## Searching crystals of space group R3m for a wanted mean nearest-neighbour distance

The question is which of 11 crystals of space group R3m has a mean nearest-neighbour distance of 2.2837 Å, within 0.0200 Å. The mean nearest-neighbour distance is calculated for one candidate at a time with PBEsol in VASP 6.6.1.

The candidates and their known mean atomic masses are:

| candidate | mean atomic mass (u) |
|---|---|
| MnZnS2 | 46 |
| Cs2SnBr3Cl3 | 81 |
| HfSi3C4 | 39 |
| In5BiSb3P | 118 |
| Ga2In2As3P | 78 |
| SrTiNi2As2 | 67 |
| AlGa3SbP5 | 51 |
| LiAlTe2 | 72 |
| MgCd4Te5 | 111 |
| CdSnP2 | 73 |
| YTaWMo3 | 124 |

For crystals of space group R3m, those whose mean atomic mass is higher have mostly had a mean nearest-neighbour distance that is larger as well, according to earlier results. That guides which candidate comes next.

I start with Ga2In2As3P, which gives 2.4759 Å. Since the value is too high, a lower mean atomic mass is needed. AlGa3SbP5 has 51 u and gives 2.3805 Å. Too high, so I pick HfSi3C4, whose mean atomic mass is lower at 39 u. Its result is 1.9197 Å. A straight line through the last two results puts the target at a mean atomic mass of about 48 u. Of those left, MnZnS2 comes nearest (46 u). It gives 2.3375 Å. Summary after four runs: the search found no crystal. With 2.2837 Å as the target, the search rule and the results in hand place the wanted mean atomic mass between 39 u and 46 u, and no remaining candidate has a value there. The closest result was 2.3375 Å, for MnZnS2.